This work finds, by TPSS calculations with VASP 6.6.1, the pressure for which the density of Al3NiPt (P3m1) equals 7.637 g/cm³ to within 0.030 g/cm³. Runs are available at 0, 4, 8, 12 and 16 GPa and at no intermediate values.

The first run, at 0 GPa, gives 7.463 g/cm³. The value so far is too low. Since pressure raises the density, the next run uses 4 GPa and gives 7.657 g/cm³. This lies within the tolerance of the target, so the search ends after two runs.